**Searching crystals of space group P4/mmm for a given maximum zone-centre phonon frequency without LO shift**

Which of these 15 crystals of space group P4/mmm has a maximum zone-centre phonon frequency without LO shift of 176.28 cm⁻¹, within 10.00 cm⁻¹? The maximum zone-centre phonon frequency without LO shift is calculated with PBE in GPAW 26.7.0, one candidate at a time.

Earlier calculations already give the mean nearest-neighbour distance for every candidate, as listed here.

| candidate | mean nearest-neighbour distance (Å) |
|---|---|
| RbPbIBr2 | 3.27 |
| NaCuI2 | 3.05 |
| Al2Rh | 2.56 |
| Al5Co | 2.64 |
| TaCo2Ag | 2.63 |
| Ba3ZnP2S | 2.75 |
| ScHfRu2 | 2.79 |
| NaCuCl2 | 2.68 |
| CoNiSi4 | 2.33 |
| SrMgBr4 | 3.06 |
| RbSrIBr2 | 3.29 |
| NaCuBr2 | 2.84 |
| CsNaTa2O6 | 2.18 |
| VZn2Al | 2.69 |
| Al3Ag | 2.86 |

For crystals of space group P4/mmm, earlier results point to a simple pattern: the mean nearest-neighbour distance and the maximum zone-centre phonon frequency without LO shift tend to move in opposite directions. A larger mean nearest-neighbour distance mostly means a lower maximum zone-centre phonon frequency without LO shift, and the choice follows from that.

A first calculation for Al5Co yields a maximum zone-centre phonon frequency without LO shift of 319.30 cm⁻¹. To bring the value down, a crystal with a larger mean nearest-neighbour distance is needed. Al3Ag, with a mean nearest-neighbour distance of 2.86 Å, gives 282.72 cm⁻¹. Too high. Moving to a larger mean nearest-neighbour distance, the next choice is NaCuI2 (3.05 Å), which yields 176.19 cm⁻¹. This is the crystal that was being looked for, so the search ends here.